Among 11 crystals of four elements, the aim is to find one whose Debye temperature equals 499.79 K to within 10.00 K. Candidates are calculated one after another with MACE-MPA-0 in MACE.

For all candidates, the mean atomic mass is already available, as listed below.

```
candidate    structure  mean atomic mass (u)
LaY5Ta2O14        C2/m                    53
TaSi2SbO8        I-4m2                    41
MnFe7Ni5Ir        P4mm                    67
Cs8TeSeS2         C2/m                   111
GaAu2BiO4        P-3m1                    92
Lu2TiNbO7           Cm                    55
MnCd2SiO6        Fm-3m                    40
Mg4HfSnO8         C2/m                    37
BaCaHf2O6         Pmm2                    63
Ba4HfNb3O12      Im-3m                    60
In5As2P2N          R3m                    80
```

Within crystals of four elements, earlier results link a higher mean atomic mass to a smaller value of Debye temperature in most cases. The candidates are chosen accordingly. The search starts with Ba4HfNb3O12, whose Debye temperature comes out as 447.36 K. Because the result is too low, Lu2TiNbO7 is calculated next. Its mean atomic mass of 55 u is lower, and it yields 322.98 K. The result for Lu2TiNbO7 moved away from the target, against the rule of thumb, so the mean atomic mass does not account for everything. The search continues. To raise the value, the next candidate is Mg4HfSnO8, with a lower mean atomic mass of 37 u. Its result is 526.53 K. The last two results, joined by a straight line, point to a mean atomic mass of about 39 u. MnCd2SiO6, with 40 u, is the closest remaining candidate and gives 500.99 K. This crystal fulfils the condition, which concludes the search.